Searching crystals of space group I-4 for a target Debye temperature

Among 8 crystals of space group I-4, the one with a Debye temperature of 272 K, within 10 K, is sought. The Debye temperature is calculated for one candidate at a time, with PBE in GPAW.

The mean atomic mass of each candidate is available beforehand. It is shown here.

| candidate | mean atomic mass (u) |
|---|---|
| Ga2CdS4 | 54.3 |
| CaGa2Se4 | 70.8 |
| Ga2CdSe4 | 81.1 |
| Ca2WSeO8 | 39.2 |
| Al5AsP4 | 33.4 |
| Ga2CdTe4 | 108.9 |
| Be2SiGeAs4 | 52.3 |
| ScAsO4 | 30.6 |

It has been found for crystals of space group I-4 that, where the mean atomic mass is higher, the Debye temperature is mostly lower. This guides the search.

First, CaGa2Se4 is calculated. The result is 172 K. This is too low. So a crystal with a lower mean atomic mass is taken next: Be2SiGeAs4, with 52.3 u. It gives 428 K. By a linear estimate, a mean atomic mass of about 63.6 u is needed. The closest remaining candidate is Ga2CdS4 (54.3 u). The result is 272 K. This crystal is accordingly the one looked for, and no further crystals are examined.